### Progress on adjusting pressure to bring the lattice parameter a of HfTiPb2O6 (P4mm) to a target value

At which pressure does HfTiPb2O6 (P4mm) reach a lattice parameter a of 3.9684 Å, within 0.0060 Å? We settle this with PET-OMat-S calculations done in UPET. Only the settings 0, 5, 10, 15 and 20 GPa are available for runs.

The first run, at 0 GPa, gives 4.0312 Å. Our current value was too high. Physics helps here: pressure usually shortens the lattice parameters. That fixes the side of the next setting, 5 GPa, and the run there gave 4.0111 Å. A linear estimate from the two most recent runs gives about 15.6 GPa. The nearest available setting is 15 GPa, which yields 3.9489 Å. A straight line through the last two runs reaches the target at about 11.9 GPa. The nearest setting available is 10 GPa, and it gives 3.9798 Å. We stopped here with no setting inside the tolerance. The results for 10 GPa and 15 GPa, two neighbouring settings, lie on either side of 3.9684 Å. The closest is 10 GPa with 3.9798 Å, and a straight line between the two points reaches the target near 11.8 GPa.